### Picking a crystal by Young's modulus from among crystals that contain arsenic

Among 10 crystals that contain arsenic, we are looking for one with a Young's modulus of 83.1 GPa, within 1.0 GPa. We compute the Young's modulus for one crystal after another, using PET-MAD-S 1.6 in UPET. From earlier calculations, we already know the volume per atom of each candidate:

| candidate | structure | volume per atom (Å³) |
|---|---|---|
| GaIn2As2N | I-4m2 | 21.781 |
| ScAl2Ga3As6 | P31m | 23.897 |
| AlIn2AsP2 | P3m1 | 24.760 |
| Al12Sb3As8P | Cm | 24.245 |
| B4Sb2AsP | P3m1 | 15.362 |
| Al2GaInSbAs3 | P1 | 25.663 |
| Ag6AsPSe8 | Pm | 24.737 |
| In5As4N | R3m | 25.603 |
| In3SbAs2 | I-4m2 | 30.482 |
| Al2AsP | P-3m1 | 17.096 |

Earlier results for crystals that contain arsenic show that those with a larger volume per atom mostly have a lower Young's modulus, and we use this to guide the choice.

Starting with In3SbAs2, the Young's modulus is 60.7 GPa. With the value below the target, Al2GaInSbAs3 is tried next for its smaller volume per atom of 25.663 Å³. The result is 83.4 GPa. So this crystal is the one we wanted, and we are done.